At which strain along [100] under uniaxial stress does SiO2 (P4_12_12) have a minimum direct gap of 6.366 eV? We accept a deviation of 0.005 eV. The calculations use r2SCAN in VASP. The available settings are -1.2, 0, +1.2 and +2.4 %. No other values can be used.

We start at 0 %. The result is 6.331 eV. The result is below the target. To find the direction, we run at −1.2 %. This gives 6.367 eV. The result is within the tolerance. The search is done. If we interpolate between the runs, we get exactly 6.366 eV at about −1.17 %.